The search asks which of 8 crystals of space group Ima2 that contain nitrogen has a band gap of 1.50 eV, within 0.05 eV. The band gap is calculated with PBEsol in Quantum ESPRESSO, one candidate at a time. Each candidate's mean atomic mass was already known, and these values are collected below.

```
candidate,mean atomic mass (u)
HfSnN2,81
Ga2PN,46
GeSnN2,55
ZrSnN2,59
Ga4AsP2N,54
Al2PN,25
SnCN2,40
TiSnN2,49
```

For crystals of space group Ima2 that contain nitrogen, earlier results show that the mean atomic mass and the band gap mostly rise together, with a higher mean atomic mass usually meaning a larger band gap. This pattern guided which candidates were tried. The search starts with Al2PN, whose band gap comes out at 0.00 eV. Since the value lies below the target, the search moves to a higher mean atomic mass and takes GeSnN2 (55 u), which yields 0.64 eV. Being below the target, this calls for a higher mean atomic mass. The next candidate is therefore HfSnN2, whose mean atomic mass of 81 u leads to 1.52 eV. This crystal is therefore the one the search was looking for, found after three runs.